The aim of this search is to find the thickness of a film with (001) faces at which the mean nearest-neighbour distance of GeN2 (Pa-3) reaches 1.598 Å, within 0.001 Å. Each run is an N12 calculation in VASP. Calculations are possible at 4.7, 7, 9.4 and 11.7 Å. Settings in between these values are not covered.

At 7 Å, the first calculation gives 1.603 Å.

That is higher than needed. To find out which way to go, a second run is made at 11.7 Å, with the result 1.610 Å.

The change went the wrong way. Moving to the other side, to 4.7 Å, gives 1.598 Å.

This result is within the tolerance, so the search ends here.